Finding the biaxial strain in the (001) plane at which Mn2Zn2SbAs (P4mm) reaches a target maximum atomic spin moment

For Mn2Zn2SbAs (P4mm), the biaxial strain in the (001) plane is sought at which the maximum atomic spin moment equals 3.29 μB to within 0.01 μB. The runs use LDA in CP2K 2026.2. Before these calculations, the structures were relaxed with PBEsol. Calculations can be done at 0, +0.8, +1.6 and +2.4 % and at no other setting.

The first value, obtained at 0 %, is 3.22 μB.

A value that is too low at the outermost setting leaves a single direction open. The search therefore continues with +0.8 % and obtains 3.30 μB.

With this value the target of 3.29 μB is met, and no further run is needed.

An interpolation between runs puts the exact value of 3.29 μB at about +0.700 %.